**GeSiC2 (P-4m2) with the biaxial strain in the (001) plane varied to match a required band gap**

We wanted to find the biaxial strain in the (001) plane at which the band gap of GeSiC2 (P-4m2) came to 1.27 eV, within 0.01 eV, and answered this with PBE calculations in VASP 6.6.1. Runs could be carried out only at -2.25, -1.5, -0.75 and 0 %, so the search was restricted to these settings.

At -0.75 %, the first calculation gave 1.43 eV. Too high, but one run alone did not reveal which way to move. A run at 0 % followed and gave 1.50 eV. Drawing a straight line through the last two results, we estimated the target at about -2.46 %. We ran at -2.25 %, the nearest available setting, and obtained 1.28 eV. This fell within the tolerance, so the search was complete after three runs.